Sought: a crystal among 11 crystals of space group R-3m with a minimum direct gap of 1.189 eV, to within 0.090 eV. Calculations use TPSS in VASP, one candidate after another. The calculations start from structures already relaxed with r2SCAN. Already available for each candidate is its mean atomic mass, as follows.

| candidate | mean atomic mass (u) |
|---|---|
| TaAgN2 | 79.21 |
| HfSnO4 | 60.20 |
| B | 10.81 |
| LiTaN2 | 53.98 |
| LiInO2 | 38.44 |
| ZrHfO4 | 55.62 |
| TaCuN2 | 68.13 |
| Cs2O | 93.94 |
| CuBiS2 | 84.16 |
| TaAuN2 | 101.48 |
| GeC | 42.32 |

The choice rests on earlier results for crystals of space group R-3m, in which a higher mean atomic mass mostly comes with a smaller minimum direct gap.

The first calculation, for HfSnO4, gives 3.010 eV.

Since the value is too high, TaAuN2 follows, with its higher mean atomic mass of 101.48 u. The result is 0.386 eV.

A straight line through the last two results puts the target at a mean atomic mass of about 88.85 u. Of those left, CuBiS2 comes nearest (84.16 u), and it gives 0.899 eV.

A linear estimate puts the target near a mean atomic mass of 74.37 u, so TaAgN2, the nearest remaining at 79.21 u, comes next. The result is 1.223 eV.

This crystal is the one that was looked for, so the search ends here.